Search among films that contain sulfur for a target electron affinity

The task is to pick out, from 10 films that contain sulfur, a crystal whose electron affinity is 4.772 eV within 0.100 eV. Candidates are run one after another with r2SCAN+D4 in VASP 6.6.1. Before these runs the structures were relaxed with a different method, r2SCAN. Earlier calculations already give the band gap of every candidate. Listed below.

```
candidate       crystal structure    film  band gap (eV)
ZnS(110)              zinc blende  11.4 Å          2.932
LaSO(110)                    Cmce  10.7 Å          2.213
ZnCd2SeS2(100)              I-4m2   4.1 Å          2.370
KAgSb2S4(100)                  C2  17.1 Å          1.507
MgS2(11-20)                  R-3m   7.9 Å          1.569
SrSO3(010)                 P2_1/m  10.5 Å          4.536
HgS(10-10)               wurtzite   7.2 Å          0.912
NaHS(100)                  P2_1/m  11.3 Å          3.661
Hg2TeS(11-20)                 R3m   8.8 Å          0.993
MgCdS2(11-20)                 R3m   8.1 Å          2.903
```

For films that contain sulfur, a larger band gap has mostly gone with a smaller electron affinity in earlier results. This guides the choice here.

Run 1: ZnCd2SeS2(100), with an electron affinity of 3.529 eV. That is below the target. Moved to a smaller band gap with Hg2TeS(11-20), at 0.993 eV. Result: 4.401 eV. Too low, so next a crystal with a smaller band gap: HgS(10-10) (band gap 0.912 eV), which gives 4.832 eV. Match found: this is the crystal that was looked for. Search closed.